Which of 10 point defects in crystals that contain silicon has a substitution energy of 3.860 eV, within 0.200 eV? The substitution energy was calculated for one candidate at a time with PBEsol in the unnamed code.

Values of the distance to the site's neighbours from earlier calculations are available for all candidates and are shown in the table.

```
candidate	crystal structure	defect	mean distance to neighbours (Å)
SiGe6Sn	P3m1	Al-doped, cell of 32 atoms	2.461
Si5Ge7	C2	As-doped, cell of 36 atoms	2.480
ThSiS	I4/mmm	Ge-doped, cell of 30 atoms	2.925
Zn4SiSnO8	F-43m	P-doped, cell of 56 atoms	2.192
K6Si2O7	P2_1/c	Cl-doped, cell of 30 atoms	2.354
Si3SnC4	P3m1	As-doped, −1.5% biaxial strain in the (0001) plane, cell of 32 atoms	2.222
ThTc2Si2	I4/mmm	Sr-doped, +1.6% biaxial strain in the (001) plane, cell of 25 atoms	3.296
Si2SnO6	C2	In-doped, cell of 36 atoms	2.024
ZrSiO4	I4_1/amd	Cr-doped, cell of 48 atoms	1.736
ZrNi2Si2	I4/mmm	Fe-doped, cell of 25 atoms	2.240
```

For point defects in crystals that contain silicon, earlier results indicate that the substitution energy is mostly lower where the distance to the site's neighbours is larger. The choice of candidates follows this tendency.

The first candidate is In-doped Si2SnO6, whose substitution energy comes out as 2.418 eV.

To raise the result, a candidate with a smaller distance to the site's neighbours is needed. Cr-doped ZrSiO4, at 1.736 Å, gives 3.790 eV.

Since the value is within the tolerance, this crystal is identified as the one sought, and no further candidates need to be examined.